Mercury-doped crystals: selection of a crystal with a given change in volume per atom

A crystal with a change in volume per atom of 0.73 %, within a tolerance of 0.10 %, is sought among 10 mercury-doped crystals. Calculations are performed one crystal at a time, with PET-OMat-S in UPET. Values of distance to the site's neighbours from earlier calculations are given for all candidates in the following table.

```
candidate   crystal structure                                                              defect  mean distance to neighbours (Å)
Sr3CdF8                 Pm-3m                                          Hg-doped, cell of 48 atoms                           2.4920
ZnCu2GeSe4              I-42m                                          Hg-doped, cell of 32 atoms                           2.6669
VAlO4                   I-4m2                                          Hg-doped, cell of 30 atoms                           2.3912
TlBiSe2                  R-3m  Hg-doped, +2% biaxial strain in the (0001) plane, cell of 28 atoms                           3.2740
NbAl10W                  P312                                          Hg-doped, cell of 48 atoms                           2.8816
Al2GaInN4                 I-4                                          Hg-doped, cell of 32 atoms                           2.2449
Ga2S3                      Cc                                          Hg-doped, cell of 40 atoms                           2.5709
Cu3AsS4                Pmn2_1                                          Hg-doped, cell of 32 atoms                           2.5790
In7Au4Sn                P-43m                                          Hg-doped, cell of 24 atoms                           2.9541
ZnSiP2                  I-42d                                          Hg-doped, cell of 40 atoms                           2.5285
```

In earlier results for mercury-doped crystals, the distance to the site's neighbours and the change in volume per atom mostly move in opposite directions: a larger distance to the site's neighbours goes with a smaller change in volume per atom. This trend is used in selecting the next candidate.

The search begins with Hg-doped ZnSiP2, giving 1.19 %. To bring the value down, the search moved to a larger distance to the site's neighbours: Hg-doped Ga2S3, with 2.5709 Å, gave 1.23 %. Contrary to expectation, Hg-doped Ga2S3 gave a result further from the target, so the distance to the site's neighbours cannot serve as the sole guide. Further candidates are considered. Since the value was above the target, Hg-doped Cu3AsS4 was tried next, with a larger distance to the site's neighbours of 2.5790 Å. The result was 3.01 %. The value obtained for Hg-doped Cu3AsS4 runs counter to the rule of thumb, indicating that the distance to the site's neighbours is not all that matters. The search is therefore continued. As the last result is too high, Hg-doped NbAl10W, with a larger distance to the site's neighbours (2.8816 Å), was calculated next and gave 1.24 %. A linear estimate from the last two points places the target near a distance to the site's neighbours of 2.9688 Å. The closest remaining candidate is Hg-doped In7Au4Sn, at 2.9541 Å, which yielded 0.79 %. The result lies within the tolerance, and the crystal is taken as the one that was looked for.